Here we search for the biaxial strain in the (010) plane at which the mean nearest-neighbour distance of WMo3Te8 (Imm2) equals 2.7534 Å to within 0.0010 Å, using rev-vdW-DF2 in CP2K. The workflow supports runs at -0.75, 0, +0.75 and +1.5 % and at no other settings.

The starting point is 0 %, with a result of 2.7555 Å.
With the value too high at this point, the physics helps: stretching a crystal usually moves its atoms apart. Following that, the next setting is -0.75 %, which gave 2.7505 Å.
Between -0.75 % and 0 % the result crosses the target of 2.7534 Å, but there is no setting between them to try, and neither result is within the tolerance. The best we have is 0 %, at 2.7555 Å. A linear estimate puts the crossing near -0.32 %.